### Finding a crystal with a target work function among films that contain copper

Which of 10 films that contain copper has a work function of 4.306 eV, within 0.050 eV? We calculate the work function of one candidate at a time with WC in SIESTA.

The following table collects the mean nearest-neighbour distance of each candidate, as known from earlier calculations.

```
candidate        crystal structure                     film  mean nearest-neighbour distance (Å)
CuO(101)                  P4_2/mmc                    5.1 Å                                 1.85
CuBi(11-20)              NiAs type                    6.6 Å                                 2.67
CuAuSn2(10-10)               P-3m1                   14.7 Å                                 2.65
NiCu3Pt(001)                     –  13 Å, Ni at the surface                                 2.46
Cu2SnTe3(010)                 Imm2                   19.3 Å                                 2.59
Mg3ZnCu2O6(100)                  –  13 Å, Cu at the surface                                 2.11
NiCu(110)                   P4/mmm                    7.0 Å                                 2.42
Cu3Sn(100)                    Pmmn                    8.5 Å                                 2.61
Cu3AuPt(001)                     –  13 Å, Au at the surface                                 2.56
Cu3AgPt(001)                     –  13 Å, Ag at the surface                                 2.56
```

Earlier results for films that contain copper show that those with a larger mean nearest-neighbour distance mostly have a smaller work function. This trend guides the choice of candidates.

1. We begin with Cu3AuPt(001), which gives 4.888 eV.
2. Since the value lies above the target, we choose CuBi(11-20) for its larger mean nearest-neighbour distance, 2.67 Å. Its result is 4.305 eV.

The result meets the target of 4.306 eV, so this crystal is the answer.